Search over biaxial strain in the (010) plane for Ti3TaAl8 (Imm2). Target density: 4.68 g/cm³ within 0.01 g/cm³. Each run is a PET-OMat-S calculation in UPET 0.3.1. Calculations can be done for -2, -1, 0, +1 and +2 % and for no other settings.

Starting point: +1 %. Result: 4.62 g/cm³.

The value so far is too low. It is known that stretching a crystal usually lowers its density. So the next setting is -1 %. It gives 4.74 g/cm³.

The last two points on a straight line give about 0.0 % for the target. The run goes to 0 %, the nearest option, and gives 4.68 g/cm³.

This lies within the tolerance. The search ends.